Matching a target formation energy within a set of crystals that contain hafnium

We calculate the formation energy of 13 crystals that contain hafnium one by one with PBEsol in Quantum ESPRESSO 7.5 until one reaches -1.8087 eV/atom within 0.0900 eV/atom. For each candidate, the mean nearest-neighbour distance is already known from earlier calculations:

```
candidate           mean nearest-neighbour distance (Å)
HfSiGe2O8 (I-4)                                    1.78
Hf2NbCN2 (I4mm)                                    2.22
Hf2Ti6CN3 (C2/m)                                   2.10
Zr3Hf3CN5 (P2/m)                                   2.25
ZrHf2TiO8 (Pm)                                     2.02
HfZnN2 (I4_1/amd)                                  2.18
Ba3HfSn2O9 (P-3m1)                                 2.23
Hf2SN2 (Immm)                                      2.22
Zr2Hf2CN2 (I-4m2)                                  2.24
Hf2TiGeO8 (P2)                                     1.93
Hf2TiTaO8 (P2)                                     1.97
ZrHf2CN2 (P-3m1)                                   2.28
HfTi2 (C2/m)                                       2.91
```

Earlier results establish a rule that holds for crystals that contain hafnium: the mean nearest-neighbour distance and the formation energy mostly rise together. This rule steers the search.

The first candidate is Hf2TiTaO8, and its formation energy comes out as -3.2375 eV/atom. Since the result is too low, the next candidate has a larger mean nearest-neighbour distance. We choose ZrHf2CN2 (2.28 Å) and obtain -1.6835 eV/atom. A straight line through the last two results puts the target at a mean nearest-neighbour distance of about 2.26 Å. Of the remaining candidates, Zr3Hf3CN5 comes closest, with 2.25 Å, and gives -1.8292 eV/atom. This crystal meets the target of -1.8087 eV/atom, and the search stops.